## A crystal with a target minimum direct gap among films with (100) faces

Here the goal is a minimum direct gap of 1.783 eV, to within 0.100 eV, among 12 films with (100) faces. I did the calculations one by one with PBE in the unnamed plane-wave code.

For each candidate, the mean nearest-neighbour distance is known from earlier calculations and is shown below.

```
candidate,crystal structure,film,mean nearest-neighbour distance (Å)
TaVO5(100),Pmn2_1,9.4 Å,1.76
BiSb2I2Br(100),P2_1,8.7 Å,2.84
CsAuBr3(100),I4/mmm,15.9 Å,2.77
MgCd3HgTe5(100),Imm2,4.7 Å,2.78
SnSiO4(100),P-42_1m,4.5 Å,1.70
Ga6Sb2AsP3(100),C2,18.4 Å,2.45
Mg4Zn3O7(100),C2/m,9.5 Å,2.04
PbSbClO2(100),Cmcm,11.4 Å,2.31
Sr2TiSnO6(100),I4/m,8.5 Å,2.05
Li2GeO3(100),Cmc2_1,4.8 Å,1.80
LiLaTiO4(100),P4/nmm,3.8 Å,1.99
Sn4PbTe4Se(100),I4mm,6.8 Å,2.87
```

Among films with (100) faces, a larger mean nearest-neighbour distance has mostly gone with a smaller minimum direct gap in earlier results. I relied on that when picking candidates.

The first candidate is CsAuBr3(100), and its minimum direct gap comes out as 1.144 eV. That is too low. The next candidate has a smaller mean nearest-neighbour distance. It is Ga6Sb2AsP3(100), at 2.45 Å, and it gives 0.670 eV. That result for Ga6Sb2AsP3(100) goes against the trend, so the mean nearest-neighbour distance alone doesn't decide it. I continued from this point. To bring the value up, LiLaTiO4(100) is chosen for its smaller mean nearest-neighbour distance (1.99 Å). Result: 3.500 eV. The straight line through the last two points hits the target around a mean nearest-neighbour distance of 2.27 Å. PbSbClO2(100) is closest among the rest, with 2.31 Å, and gives 1.857 eV. That matches 1.783 eV, so this is the crystal I was after, found in four runs.